Sought here is a crystal among 9 crystals of space group P3m1 with a Fermi velocity of 1.682 ×10⁵ m/s, within 0.100 ×10⁵ m/s. Values come from r2SCAN in the unnamed plane-wave code, one candidate at a time. Before the calculations, each structure was relaxed with PBE.

Listed below: the known mean atomic mass of all candidates.

```
candidate  mean atomic mass (u)
FeCuSO                       42
FeCoNi                       58
CoNiPt                      104
GaCuO2                       41
PtTeSe                      134
CuAuSnBi                    147
FeCuSeO                      54
FeCuTeO                      66
InCuO2                       53
```

Guiding the choice is a trend from earlier results for crystals of space group P3m1: those with a higher mean atomic mass mostly have a higher Fermi velocity. The first candidate is FeCuSO, and its Fermi velocity comes out as 1.996 ×10⁵ m/s. Above target, so the search moves to a lower mean atomic mass: GaCuO2 at 41 u gives 1.742 ×10⁵ m/s. That matches the target of 1.682 ×10⁵ m/s, so this is the crystal the search was looking for. Total: two runs.